Looking for the biaxial strain in the (001) plane that puts the mean nearest-neighbour distance of ZnCu2SiTe4 (I-42m) at 2.559 Å to within 0.001 Å, using PBEsol calculations in VASP. The available settings are limited to 0, +0.8, +1.6 and +2.4 %, and the answer must be sought among these.

At 0 % the first run comes out at 2.549 Å. +1.6 % is the next setting to try, since the current value is too low and stretching a crystal usually moves its atoms apart. It comes out at 2.559 Å. That is within the tolerance, so the search stops here after two runs.